Finding a crystal with a chosen effective hole mass among crystals that contain boron

We have 10 crystals that contain boron. We want one with an effective hole mass of 0.38 mₑ, give or take 0.03 mₑ. Each candidate is calculated in turn with rev-vdW-DF2 in Quantum ESPRESSO 7.5.

The following table lists the band gap of the candidates. All values come from earlier calculations.

\begin{tabular}{lr}
\hline
candidate & band gap (eV) \\
\hline
AlB3SbN3 (Imm2) & 0.735 \\
B2SeC (R3m) & 0.604 \\
GaBAsN (Amm2) & 1.447 \\
AlBAs2 (Pmm2) & 0.372 \\
B6PN5 (P-6m2) & 0.421 \\
AlB3N4 (Pm) & 2.740 \\
AlB5N6 (Cm) & 2.633 \\
AlGaB2N4 (P-6m2) & 1.278 \\
AlB3PN3 (Imm2) & 1.159 \\
YGa2BN4 (P3m1) & 1.293 \\
\hline
\end{tabular}

The trend holds within crystals that contain boron. Earlier results link a larger band gap to a larger effective hole mass in most cases. So the band gap guides the choice.

Starting with B6PN5, we obtain 0.09 mₑ.

Below the target, so we move to a larger band gap. AlB3PN3 (1.159 eV) yields 0.55 mₑ.

The linear estimate from the last two results is a band gap of about 0.886 eV. Among the remaining candidates, AlB3SbN3 is nearest, with 0.735 eV. The result is 0.52 mₑ.

We are above the target. We pick a crystal with a smaller band gap. That is B2SeC, with 0.604 eV, and it gives 0.37 mₑ.

This crystal is the one sought. The search took four runs.